### Co2PdRuGe2 (P-6m2): solving for the pressure at a wanted maximum atomic spin moment

Question: at what pressure does the maximum atomic spin moment of Co2PdRuGe2 (P-6m2) reach 0.63 μB, within 0.05 μB? I answered this with PBEsol calculations in GPAW 26.7.0. The structures had been relaxed with PBE beforehand. There are no runs outside 0, 5, 10 and 20 GPa, so intermediate settings cannot be checked.

Starting at 0 GPa gives 1.09 μB.

Too high at the extreme setting means the remaining settings are all on one side. The next run uses 10 GPa and returns 0.63 μB. That is close enough to 0.63 μB to be within the tolerance, so no further runs are needed.